**Crystals of space group Amm2: selecting by effective hole mass**

Target: an effective hole mass of 1.852 mₑ, within 0.070 mₑ. Candidates: 13 crystals of space group Amm2. Method: PBE in VASP 6.6.1, one calculation at a time.

We start from known values. Earlier calculations give the following band gap for the candidates:

| candidate | band gap (eV) |
|---|---|
| TaPb2BiO6 | 1.8 |
| MgCd3S4 | 1.5 |
| HfGeO3 | 2.5 |
| ScTaSn2O6 | 2.3 |
| KScHf2O6 | 3.4 |
| MgCd3Se4 | 0.9 |
| RbNa2S3 | 1.2 |
| Cs2Pb2Cl5F | 2.5 |
| KLaTi2O6 | 2.1 |
| MgCd2HgSe4 | 0.3 |
| AlIn3P4 | 0.9 |
| Ca3Ti2SnO9 | 2.5 |
| CsRbCa2Y2Te6 | 1.4 |

For crystals of space group Amm2, a larger band gap mostly goes with a larger effective hole mass. We use this to pick the next candidate.

For ScTaSn2O6, the first candidate, the calculation gives 0.601 mₑ.

Too low. Next comes a crystal with a larger band gap, HfGeO3 (2.5 eV). Result: 0.845 mₑ.

The last two results define a straight line. It meets the target near a band gap of 3.3 eV. Closest left: KScHf2O6, at 3.4 eV, giving 1.819 mₑ.

The result is within the tolerance. The search ends with this crystal.